The target is an isotopically pure lattice thermal conductivity at 300 K of 6.0 W/(m K) for SrMg2As2 (P-3m1), within 0.1 W/(m K). The setting to vary is strain along [0001] under uniaxial stress. Each run uses PBEsol in VASP. The settings at which a calculation may be performed are restricted to 0, +1.5, +3 and +4.5 %.

The first result is 7.3 W/(m K). It comes from the run at 0 %. The first value was too high. It came from a setting at the end of the range. Every other setting lies on the same side. We try +3 % and get 6.0 W/(m K). This is within the tolerance. The search ends here.